I search 13 crystals of space group P3m1 that contain nitrogen for a minimum direct gap of 2.284 eV, within 0.070 eV. Each candidate gets its own PBEsol calculation in VASP. The formation energy of each candidate is known from earlier calculations and appears in the table below.

```
candidate   formation energy (eV/atom)
YAlInN3                         -0.879
YGa3In2N6                       -0.472
ScInB4N6                        -0.509
Al5Ga5C6N2                      -0.067
ScBN2                           -0.821
Al4GaBN6                        -1.163
ScB2N3                          -0.823
YScIn2N4                        -0.868
ScGa4InN6                       -0.649
GaB2N3                          -0.754
ScAl2BN4                        -1.167
YSc2Ga3N6                       -1.029
GaSb3N4                          0.359
```

For crystals of space group P3m1 that contain nitrogen, earlier results show the minimum direct gap mostly falling as the formation energy rises. I use this to pick the next candidate.

First comes GaB2N3. Its minimum direct gap is 2.156 eV.

Too low, so I move to a lower formation energy. ScB2N3 has -0.823 eV/atom and comes out at 1.276 eV.

The value for ScB2N3 moves away from the target, which shows that the formation energy is not the whole story. Since the result lies below the target, I pick ScAl2BN4, whose formation energy is lower at -1.167 eV/atom. It gives 2.313 eV.

That is within the tolerance, so this is the crystal the search was for.